### Search for a target band gap among crystals of space group C222

Calculations with HSEsol in VASP 6.6.1 were used to find which of 11 crystals of space group C222 has a band gap of 2.040 eV, within 0.300 eV. We calculated one candidate at a time. Before these calculations, the structures were relaxed with PBE, which is a different method.

For all candidates, the mean atomic mass is known in advance, as listed below.

<table>
<tr><th>candidate</th><th>mean atomic mass (u)</th></tr>
<tr><td>Ti2GeO6</td><td>29</td></tr>
<tr><td>W2MoGe6</td><td>100</td></tr>
<tr><td>Ge2BiSb3Te8</td><td>124</td></tr>
<tr><td>AlGa2In3As4P2</td><td>73</td></tr>
<tr><td>ZrSi2O6</td><td>27</td></tr>
<tr><td>Zr2GeO6</td><td>39</td></tr>
<tr><td>Al3In3As4P2</td><td>66</td></tr>
<tr><td>GeC2O6</td><td>21</td></tr>
<tr><td>Si2CO6</td><td>18</td></tr>
<tr><td>GePb2O6</td><td>65</td></tr>
<tr><td>Hf2GeO6</td><td>58</td></tr>
</table>

Earlier results for crystals of space group C222 show that those with a higher mean atomic mass mostly have a smaller band gap. This trend guides the choice of candidates.

The first calculation, for W2MoGe6, gave 0.000 eV. The last result fell short of the target. We therefore moved to a lower mean atomic mass and calculated AlGa2In3As4P2 (73 u), obtaining 0.955 eV. Drawing a straight line through the last two results gives a mean atomic mass of about 42 u for the target. We chose Zr2GeO6, at 39 u, and obtained 6.082 eV. A linear estimate from the last two results places the target near a mean atomic mass of 66 u. The closest remaining candidate is Al3In3As4P2 (66 u), which gave 1.483 eV. A straight line through the last two results puts the target at a mean atomic mass of about 63 u. Of the remaining candidates, GePb2O6 comes nearest, at 65 u, and it gave 2.006 eV. It is therefore the crystal that was looked for. The search required five runs.